For Mg3Zn2O5 (I4/mmm), we look for the pressure that brings the mean nearest-neighbour distance to 2.105 Å, to within 0.003 Å, using PBE+D3 calculations in VASP 6.6.1. Runs can be done only at 0, 5, 10 and 20 GPa, and at no other settings.

We start at 5 GPa, which gives 2.085 Å. 0 GPa comes next, because the value is too low and pressure usually brings the atoms closer together. This run gives 2.106 Å. So the answer is 0 GPa, with a result of 2.106 Å. It took two runs to get there.